For CuO (P4_2/mmc), the aim is a density of 6.052 g/cm³, within 0.020 g/cm³, by adjusting the biaxial strain in the (001) plane. Each run is calculated with WC in SIESTA 5.4.2. No settings other than -2.4, -1.2, 0, +1.2 and +2.4 % were accessible to the calculations.

A first calculation at −1.2 % gives 6.245 g/cm³.

The value so far is too high. Since stretching a crystal usually lowers its density, the next setting is +1.2 %, which gives 6.062 g/cm³. This falls within the tolerance, which concludes the search.